At which pressure does the lattice parameter a of Ag2Pd (Immm) reach 2.8377 Å, within 0.0030 Å? This section answers the question with PBE calculations in VASP. Calculations are available only at 0, 3, 6 and 9 GPa.

Beginning at 0 GPa, the calculation returns 2.9040 Å. So far the value is too high. It is known that pressure usually shortens the lattice parameters. The next run accordingly used 3 GPa and obtained 2.8787 Å. From a linear estimate through the last two points, the target lies at about 7.9 GPa. The next run therefore uses 9 GPa and gives 2.8369 Å. The result is close enough to 2.8377 Å to lie within the tolerance, so the search stops here.